**Selecting one of the crystals that contain iron by its Fermi velocity**

The question was which of 8 crystals that contain iron had a Fermi velocity of 3.31 ×10⁵ m/s, within 0.07 ×10⁵ m/s. The Fermi velocity was calculated with PBE in GPAW, one candidate at a time. Before these calculations, the structures had been relaxed with a different method, LDA.

The table below lists the mean atomic mass of the candidates, which was known before the search began.

| candidate | mean atomic mass (u) |
|---|---|
| HfTa2Fe (P4/mmm) | 149.06 |
| VAlFeCo (F-43m) | 48.18 |
| HfTi2Fe (P4/mmm) | 82.52 |
| FeCoRuSi (F-43m) | 60.98 |
| ZrTa2Fe (P4/mmm) | 127.24 |
| ScTa2Fe (P4/mmm) | 115.68 |
| Ta2MnFe (P4/mmm) | 118.17 |
| AlFe2Mo (Heusler) | 58.66 |

Previous results had indicated that, among crystals that contain iron, a higher mean atomic mass usually meant a higher Fermi velocity, and candidates were chosen with this in view.

The search began with VAlFeCo, which gave 1.78 ×10⁵ m/s. The value lay below the target. The next candidate therefore had a higher mean atomic mass: Ta2MnFe, with 118.17 u, which gave 3.70 ×10⁵ m/s. A straight line through the two most recent results met the target at a mean atomic mass of about 103.95 u. Since ScTa2Fe came nearest with 115.68 u, it was taken next and gave 3.28 ×10⁵ m/s. The crystal examined last was accordingly the one being looked for.